The task is to find which of 13 point defects in crystals that contain magnesium comes to a maximum gap near the Fermi level of 4.110 eV, allowing 0.100 eV. The candidates are calculated with PBE in the unnamed plane-wave code, one at a time.

From previous calculations, the distance to the site's neighbours is known for all of the candidates. These values are collected in the table.

```
candidate   crystal structure                             defect  mean distance to neighbours (Å)
Mg2HfSiO6                  R3         Ga-doped, cell of 40 atoms                             2.04
Mg4ZnO5                  R-3m         In-doped, cell of 40 atoms                             2.25
MgZnSi2N4                P2_1          S-doped, cell of 32 atoms                             2.22
Mg2SiSnN4                 I-4          S-doped, cell of 40 atoms                             2.22
Mg2ZnSe2S               I-4m2                             20% As                             2.70
MgZn2O3                  P3m1         Au-doped, cell of 36 atoms                             2.26
MgMnZn2Cl8                  –  Al-doped, sheet, cell of 36 atoms                             2.36
MgZn7O8                    Pm          H-doped, cell of 32 atoms                             2.09
MgAl2O4                  Imma         Zn-doped, cell of 28 atoms                             2.08
Mg2Zn3O5                 R-3m         La-doped, cell of 40 atoms                             2.33
MgBe3O4                 I-42m         Cu-doped, cell of 64 atoms                             1.94
MgZn3Cd2O6                 Cm         In-doped, cell of 36 atoms                             2.09
MgGeO3                    R-3         Ag-doped, cell of 40 atoms                             2.27
```

Among point defects in crystals that contain magnesium, the maximum gap near the Fermi level has mostly been found to decrease as the distance to the site's neighbours becomes larger in earlier results, so this helped decide which candidate to try next.

1. The search starts with S-doped Mg2SiSnN4, which gives 1.804 eV.
2. Since the result is below the target, a crystal with a smaller distance to the site's neighbours is chosen next. This is Cu-doped MgBe3O4, whose distance to the site's neighbours is 1.94 Å, and it gives 4.059 eV.

With this value inside the tolerance, this crystal is the one that was looked for.